The aim is to find the pressure at which the density of Ba2ZrSnO6 (Fm-3m) reaches 6.899 g/cm³, within 0.009 g/cm³. This is determined by calculations with r2SCAN+rVV10 in the unnamed plane-wave code. Calculations are available only at the following settings: 0, 1.5, 3 and 4.5 GPa.

Run 1 is made at 0 GPa and gives 6.728 g/cm³. It is known that pressure raises the density. As the value was too low, the search moved to 3 GPa, and the result was 6.845 g/cm³.

Linear estimation from the last two runs places the target near 4.4 GPa. The closest available setting, 4.5 GPa, gives 6.901 g/cm³. This is within the tolerance, and the search was stopped after three runs.

All runs are collected in the following table in the order of execution.

```
pressure (GPa)  density (g/cm³)
0                         6.728
3                         6.845
4.5                       6.901
```